Here we search among 9 crystals of three elements for one with a formation energy of -0.8361 eV/atom, within 0.0200 eV/atom. Each candidate is calculated in turn with PBE in CP2K. Earlier calculations provide the mean nearest-neighbour distance of every candidate. We collect them in the following table.

| candidate | structure | mean nearest-neighbour distance (Å) |
|---|---|---|
| TaAlO4 | P2/c | 1.913 |
| TiWN2 | P3m1 | 1.949 |
| Ti4SiGe3 | Pmm2 | 2.611 |
| Ca4SnBi | P4mm | 3.237 |
| Ge3Sn2Te5 | C2/m | 3.036 |
| HfSnS4 | R-3m | 2.666 |
| Zr2CoCu | Pm | 2.663 |
| Pb2TeSe | P-4m2 | 3.043 |
| Al4AsP3 | P-4m2 | 2.403 |

For crystals of three elements, earlier results suggest that the formation energy is mostly higher where the mean nearest-neighbour distance is larger. We let this guide the search.

Al4AsP3 goes first, with a formation energy of -0.6169 eV/atom.

That is too high, so next comes a crystal with a smaller mean nearest-neighbour distance: TiWN2, whose mean nearest-neighbour distance is 1.949 Å. It gives -0.8262 eV/atom.

The value agrees with the target within the tolerance, and the search is complete after two runs.